At what pressure does the density of BaF2 (fluorite) reach 5.263 g/cm³, to within 0.030 g/cm³? In this example we answer that question with PBEsol calculations in GPAW. Only the following settings are available for the runs: 0, 2, 4, 6 and 8 GPa.

We begin at 0 GPa, which gives 4.973 g/cm³. At the moment the value is too low. It helps to recall that pressure raises the density. Following this, we choose 4 GPa, and the result is 5.264 g/cm³.

This is within the tolerance, so the search ends here. If we interpolate between runs, the value would be exactly 5.263 g/cm³ at roughly 3.99 GPa.